**Finding a crystal with a chosen formation energy among crystals of 5 elements**

Among 13 crystals of 5 elements, one with a formation energy of -1.66 eV/atom is sought. The tolerance is 0.10 eV/atom. Calculations run one by one with the unnamed code and PBEsol.

The mean nearest-neighbour distance of every candidate is known from earlier calculations. It is listed below.

\begin{tabular}{lrr}
\hline
candidate & structure & mean nearest-neighbour distance (Å) \\
\hline
AlGaIn2SbAs3 & Pm & 2.53 \\
NaLi2Sc3N3Cl3 & Cm & 2.28 \\
BaSrHfTiO6 & P4/nmm & 2.15 \\
ZrHfTi2VN5 & Imm2 & 2.13 \\
BaSrTiNbO6 & Pmmm & 2.16 \\
ZrHfTi2Pb4O12 & I4mm & 2.06 \\
BaCaInRuO6 & F-43m & 2.13 \\
Sr4Zr2HfTiO12 & P4/m & 2.13 \\
Zn2Pb2TeSe2S & P3m1 & 2.57 \\
La2AuPt3SiSn3 & P1 & 2.68 \\
Li4Hg2SiGeO8 & Pm & 1.83 \\
Ti3Al3Co2IrRu3 & Imm2 & 2.55 \\
HfTi2Nb3C3N3 & Cm & 2.15 \\
\hline
\end{tabular}

Earlier results for crystals of 5 elements show a trend. Those with a larger mean nearest-neighbour distance mostly have a higher formation energy. This guides the choice of candidate.

The first candidate is Zn2Pb2TeSe2S. Its formation energy comes out as -0.39 eV/atom. The value is too high. The search moves to a smaller mean nearest-neighbour distance. For NaLi2Sc3N3Cl3, with 2.28 Å, the result is -1.66 eV/atom. The calculation for NaLi2Sc3N3Cl3 gives -1.66 eV/atom. That meets the target of -1.66 eV/atom. The search took two runs.